Here is how I found the biaxial strain in the (110) plane at which Ba2Pd4As3P (P4mm) has a volume per atom of 22.842 Å³, to within 0.040 Å³. All runs were done with PET-OMat-S in UPET 0.3.1. The settings open to us are -1, 0, +1 and +2 %, and no other values can be run.

My starting point was 0 %, and the result there was 22.367 Å³. The value so far was too low, and since stretching a crystal usually gives it more volume, the next setting had to lie on the side that corrects this. I chose +1 %, which gave 22.616 Å³.

From a linear estimate based on the last two runs, the target should lie near +1.9 %, so I went to the nearest available setting, +2 %, and got 22.861 Å³. Since this lies within the tolerance, the search was complete after three runs.

Below is the full list of those runs, kept in the order in which they were made.

```
strain (%)  volume per atom (Å³)
0                         22.367
1                         22.616
2                         22.861
```